## Searching crystals of three elements for a target formation energy

Which of 12 crystals of three elements has a formation energy of -0.760 eV/atom, within 0.080 eV/atom? The formation energy is calculated for one candidate at a time, with PBEsol in Quantum ESPRESSO 7.5. The following table gives the mean nearest-neighbour distance of each candidate. All values come from earlier calculations.

```json
[
  {"candidate": "Ta2Nb5N7 (C2/m)", "mean nearest-neighbour distance (Å)": 2.16},
  {"candidate": "Ti3InN4 (Pm-3m)", "mean nearest-neighbour distance (Å)": 2.17},
  {"candidate": "Ga2Cu4O7 (P6_3/mmc)", "mean nearest-neighbour distance (Å)": 1.93},
  {"candidate": "ZrGeO4 (P4/nbm)", "mean nearest-neighbour distance (Å)": 1.86},
  {"candidate": "ScBiS2 (C2/c)", "mean nearest-neighbour distance (Å)": 2.59},
  {"candidate": "TaNb3O8 (P2/m)", "mean nearest-neighbour distance (Å)": 2.00},
  {"candidate": "KNbO3 (Amm2)", "mean nearest-neighbour distance (Å)": 2.07},
  {"candidate": "Ti2NCl (P-3m1)", "mean nearest-neighbour distance (Å)": 2.22},
  {"candidate": "Ca2PbN2 (I4/mmm)", "mean nearest-neighbour distance (Å)": 2.26},
  {"candidate": "Al2NiCu (P4/mmm)", "mean nearest-neighbour distance (Å)": 2.50},
  {"candidate": "Sc6NiTe2 (P-62m)", "mean nearest-neighbour distance (Å)": 2.82},
  {"candidate": "Ca2Pd2Ge (Fdd2)", "mean nearest-neighbour distance (Å)": 2.69}
]
```

Known trend for crystals of three elements: mean nearest-neighbour distance and formation energy mostly rise together. The choice of candidates follows this.

1. The search starts with TaNb3O8, which gives -2.636 eV/atom.
2. The result is below the target. Ca2Pd2Ge has a larger mean nearest-neighbour distance (2.69 Å) and is tried next. It gives -0.790 eV/atom.

The target was -0.760 eV/atom. This crystal meets it. No further candidates are needed.